The goal is a crystal with a c-axis phonon-limited resistivity at 300 K of 19 μΩ cm, within 2 μΩ cm. The candidates are 14 crystals that contain aluminium. We compute them one after another with PBEsol in the unnamed code.

Earlier calculations give the Drude plasma energy of each candidate, as listed below.

| candidate | Drude plasma energy (eV) |
|---|---|
| Al3NiCu2 (P4/mmm) | 6.487 |
| NbAlC2 (P3m1) | 2.597 |
| AlCuAu2 (I-4m2) | 6.491 |
| Al2RhIr (P3m1) | 5.861 |
| NbAlMo2 (P4/mmm) | 4.825 |
| Hf2AlC (R-3m) | 4.131 |
| Ti2AlC (R3m) | 3.545 |
| Al3NiRhIr (P4mm) | 4.798 |
| Al3CuIr (P3m1) | 5.105 |
| ZrAlC2 (R-3m) | 5.621 |
| Ti2AlCu (P4mm) | 3.521 |
| TiAl2Ag (I-4m2) | 4.626 |
| CaAl2Si2 (P-3m1) | 2.397 |
| AlInSbN (R3m) | 3.096 |

In earlier results for crystals that contain aluminium, a higher Drude plasma energy usually accompanies a lower c-axis phonon-limited resistivity at 300 K. Candidates are chosen with this in mind.

We start with Ti2AlCu, which gives 68 μΩ cm. The result is too high. We therefore pick a crystal with a higher Drude plasma energy: Al3NiCu2, at 6.487 eV. It gives 9 μΩ cm. Fitting a straight line to the last two results gives a Drude plasma energy of about 5.984 eV. Of the candidates left, Al2RhIr lies closest with 5.861 eV. The calculation returns 39 μΩ cm. A total of three runs did not yield the wanted crystal. The search rule, together with these results, points to a Drude plasma energy between 5.861 eV and 6.487 eV. None of the untried candidates has a Drude plasma energy within these bounds. The result closest to the target was that of Al3NiCu2, at 9 μΩ cm.